To find the biaxial strain in the (001) plane for which the density of Cs2Au2Br5Cl (Fmm2) is 4.758 g/cm³ (within 0.020 g/cm³), I ran a series of PBE calculations in VASP 6.6.1. Only -3, -1.5, 0, +1.5 and +3 % can be used as settings.

At 0 %, the first calculation yields 4.970 g/cm³. I found the value to be too high. As stretching a crystal usually lowers its density, the next setting to try was +3 %, and it gave 4.757 g/cm³. This is within the tolerance of the target, so I stopped the search here. An interpolation between the runs places exactly 4.758 g/cm³ at about +2.99 %.